**GeBi3SbTe7 (P3m1): finding the pressure that gives a target volume per atom**

The aim was a volume per atom of 32.952 Å³ for GeBi3SbTe7 (P3m1), within 0.100 Å³, by varying the pressure. Calculations used rev-vdW-DF2 in Quantum ESPRESSO. Only 0, 1, 2 and 4 GPa are available as settings for the runs.

We started at 1 GPa. This gives 32.050 Å³.

The current result is too low. Because pressure lowers the volume per atom, the search moved to 0 GPa, which gave 32.931 Å³. This is within the tolerance, and the search ends.